Dependence of the density of ZrCo6SiGe5 (P6mm) on pressure

For ZrCo6SiGe5 (P6mm), the pressure is sought that gives a density of 8.254 g/cm³ to within 0.020 g/cm³. Each setting is evaluated with PBE in VASP. Calculations are available only at 0, 2.5, 5 and 10 GPa, so the question can be answered only for these settings.

A first calculation is made at 5 GPa and gives 8.357 g/cm³. It is known that pressure raises the density. With the current value too high, the search therefore continues at 0 GPa, where the result is 8.135 g/cm³.

A linear estimate based on the last two results gives about 2.7 GPa. At 2.5 GPa, the nearest available setting, the value is 8.248 g/cm³. In total three runs were needed, as this result falls within the tolerance.